I search 12 crystals of space group P4/mmm that contain platinum for a volume per atom of 13.6 Å³, within 0.1 Å³. Each candidate gets its own PBEsol calculation in the unnamed plane-wave code. For each candidate, the mean atomic mass is already known. The table gives it.

\begin{tabular}{lr}
\hline
candidate & mean atomic mass (u) \\
\hline
NiCu4Ag2Pt & 90.5 \\
AlCuPt2 & 120.2 \\
LiCdPt6 & 161.2 \\
Fe6CuPt & 74.2 \\
CoNi2Cu4Pt & 78.2 \\
CoNiPt4 & 149.7 \\
Fe6AgPt & 79.8 \\
PtMo & 145.5 \\
Fe6AuPt & 90.9 \\
NiAg2Au4Pt & 157.2 \\
NbPtRu2 & 122.5 \\
ZnPt & 130.2 \\
\hline
\end{tabular}

The choice follows a trend from earlier results for crystals of space group P4/mmm that contain platinum: a higher mean atomic mass mostly comes with a larger volume per atom.

1. My first calculation is for NiCu4Ag2Pt and gives 13.0 Å³.
2. That is too low, so I take a crystal with a higher mean atomic mass next: Fe6AuPt, whose mean atomic mass is 90.9 u. It gives 12.6 Å³.
3. The value for Fe6AuPt moves away from the target, which shows that the mean atomic mass is not the whole story. Since the result lies below the target, I pick NbPtRu2, whose mean atomic mass is higher at 122.5 u. It gives 14.5 Å³.
4. The value is too high. Next is AlCuPt2, with a lower mean atomic mass of 120.2 u, and it gives 13.6 Å³.

That is within the tolerance, so this is the crystal the search was for.